### Which of the crystals that contain silicon meets a target band gap?

The aim is to identify, from 9 crystals that contain silicon, a crystal whose band gap equals 0.316 eV with a tolerance of 0.060 eV. Candidates are calculated one after another with LDA in VASP 6.6.1. Earlier calculations provide the mean nearest-neighbour distance for every candidate, as summarised in the following table.

| candidate | structure | mean nearest-neighbour distance (Å) |
|---|---|---|
| Si2GeN4 | Pm | 1.74 |
| Zr3Si5C8 | P-4 | 1.94 |
| Pt7Si2Ge2 | P3m1 | 2.44 |
| Ti2W2SiGe | P4mm | 2.55 |
| SiC | R-3m | 1.74 |
| Ru4Si3Ge | R3 | 2.39 |
| Hf3Si3N8 | Imm2 | 1.86 |
| SiGe2Sn | P3m1 | 2.47 |
| MoSiGe | I4mm | 2.60 |

Earlier results for crystals that contain silicon indicate that those with a larger mean nearest-neighbour distance mostly have a smaller band gap, and this trend guides the choice of candidates. For the first candidate, Ti2W2SiGe, the calculated band gap is 0.000 eV. As this falls short of the target, a crystal with a smaller mean nearest-neighbour distance is chosen next: SiGe2Sn, with 2.47 Å, which gives 0.000 eV. The result is below the target, so Ru4Si3Ge, with a smaller mean nearest-neighbour distance of 2.39 Å, is calculated next and gives 0.175 eV. Since the result lies below the target, the next candidate should have a smaller mean nearest-neighbour distance. The choice is Zr3Si5C8 (1.94 Å), giving 0.281 eV. As this matches the target within the tolerance, the crystal sought has been found and the search terminates.